A target volume per atom among crystals of space group Cmmm

This search goes through 8 crystals of space group Cmmm for a volume per atom of 13.4 Å³, within 0.5 Å³. PBE calculations in VASP treat one candidate at a time. The mean atomic mass of each candidate is already known:

```
candidate  mean atomic mass (u)
SiGe3                      61.5
WSi2                       80.0
Nd2ScCl2                   80.9
Li4TaO                     37.5
Mn2Te3S                    87.5
CrGaO4                     31.0
YGaF4                      39.1
Sn3PbS4                    86.4
```

The choice is guided by earlier results for crystals of space group Cmmm: where the mean atomic mass is higher, the volume per atom is mostly larger as well. For CrGaO4, the first candidate, the volume per atom comes out as 9.9 Å³. That is too low, so the next candidate has a higher mean atomic mass: YGaF4, at 39.1 u. It gives 19.5 Å³. A straight line through the last two results puts the target at a mean atomic mass of about 34.0 u. Li4TaO comes nearest among those left, at 37.5 u, and gives 12.0 Å³. The search ends here without a match. Going by the results so far and the search rule, the wanted crystal should have a mean atomic mass between 37.5 u and 39.1 u. None of the untried candidates falls in that range. The closest result was that of Li4TaO, at 12.0 Å³.